**Screening crystals that contain silicon by band gap**

Of 12 crystals that contain silicon, I want the one whose band gap is 6.412 eV, within 0.200 eV. Calculations with PBE+D4 in CP2K are done for one candidate at a time.

Earlier calculations already give the mean nearest-neighbour distance for every candidate. These values are collected in the following table.

```
candidate,structure,mean nearest-neighbour distance (Å)
SiC,Cm,1.7864
SrZnAlSi2,P3m1,2.6315
SiC,R-3m,1.7550
SiC,WC type,2.0705
SiC,rock salt,2.0060
Si2N2O,Cmc2_1,1.6717
SiO2,P3_221,1.6249
SiO2,rutile,1.7690
Ga2SiO5,Pnma,1.7178
SrAuSi3,I4mm,2.6483
ZnSiN2,R3m,1.7799
MgSiN2,R3m,1.7875
```

For crystals that contain silicon, earlier results suggest that a larger mean nearest-neighbour distance mostly goes with a smaller band gap, and the choice of candidates follows this. Starting with SiO2 (rutile), the band gap is 5.205 eV. The value falls short, so I move to SiO2 (P3_221), where the mean nearest-neighbour distance is smaller (1.6249 Å). It gives 6.327 eV. That matches the target of 6.412 eV, and the search stops after two runs.